Searching crystals of space group P3m1 for the desired elastic constant C44

This section follows a search through 9 crystals of space group P3m1 for an elastic constant C44 of 12 GPa, with a tolerance of 3 GPa, where each candidate was calculated in turn with r2SCAN in the unnamed plane-wave code. Previous calculations supply the volume per atom for all candidates, listed in the table that follows.

| candidate | volume per atom (Å³) |
|---|---|
| Ga2PN | 15.6 |
| TaNbMo | 17.1 |
| ZnCd3Te2Se2 | 30.4 |
| Al6SbAs5 | 23.9 |
| In6SbAs5 | 29.6 |
| Ga6SbAs5 | 23.7 |
| SiPbC2 | 14.1 |
| Hf2TiCN2 | 11.2 |
| MgHgTeSe | 31.0 |

For crystals of space group P3m1, previous results indicate that the elastic constant C44 is mostly lower when the volume per atom is larger, and the search made use of this.

1. Starting with TaNbMo, the calculation yields 77 GPa.
2. Since the result lies above the target, the next candidate has a larger volume per atom. It is Ga6SbAs5, at 23.7 Å³, and it gives 39 GPa.
3. A straight line through the last two results puts the target at a volume per atom of about 28.4 Å³. Of the candidates left, In6SbAs5 comes nearest, at 29.6 Å³, and it gives 24 GPa.
4. Being too high, the result leads to MgHgTeSe, a candidate with a larger volume per atom of 31.0 Å³. Its calculation gives 12 GPa.

This crystal meets the target within the tolerance and ends the search.